# Searching crystals of space group Cm for a target maximum zone-centre phonon frequency without LO shift

Which of 11 crystals of space group Cm has a maximum zone-centre phonon frequency without LO shift of 552.5 cm⁻¹, within 20.0 cm⁻¹? We calculate the maximum zone-centre phonon frequency without LO shift for one candidate at a time, using MACE-MPA-0 in MACE.

For each candidate, the bulk modulus is already known from earlier calculations. The table shows these values.

```
candidate     bulk modulus (GPa)
GeSnPb3                     30.0
In6Sb5As                    41.7
Si5Ge3C2                    91.3
Y2TiSiO7                   112.7
Ga3BAs3N                    57.9
Co5Pd3Si8                  170.9
AlGa5AsP5                   72.9
La4S5O                      59.2
Al2Cd3SnO8                 141.4
AlIn2TlSbAs3                47.9
Mg2ZnCdSe4                  45.7
```

Earlier results for crystals of space group Cm show a trend. Those with a higher bulk modulus mostly have a higher maximum zone-centre phonon frequency without LO shift. I used this to choose the next candidate. First we calculate La4S5O. It gives 424.1 cm⁻¹. The result is below the target. The next candidate should have a higher bulk modulus. We choose AlGa5AsP5, at 72.9 GPa. It gives 401.2 cm⁻¹. The result for AlGa5AsP5 moved away from the target. This goes against the rule of thumb. So bulk modulus is not all that counts. We continue the search. Since the result is too low, we look for a higher bulk modulus. Y2TiSiO7 has 112.7 GPa. Its result is 888.1 cm⁻¹. A linear estimate from the last two results gives a bulk modulus of about 85.3 GPa. Si5Ge3C2 is the closest of the remaining candidates, with 91.3 GPa. It gives 553.9 cm⁻¹. This is within the tolerance. So this crystal is the one, found after four runs.